Task: find the pressure at which the density of RbI (rock salt) reaches 3.857 g/cm³, within 0.020 g/cm³. Calculations with r2SCAN in VASP 6.6.1 answer this. Only the following settings are available for runs: 0, 0.5, 1 and 1.5 GPa.

The first run, at 0 GPa, gives 3.475 g/cm³.

The value is too low. Since pressure raises the density, the next run uses 0.5 GPa, which gives 3.620 g/cm³.

The last two runs, joined by a straight line, meet the target at roughly 1.32 GPa. The next run is at 1.5 GPa: 3.857 g/cm³.

The target is met within the tolerance, which ends the search.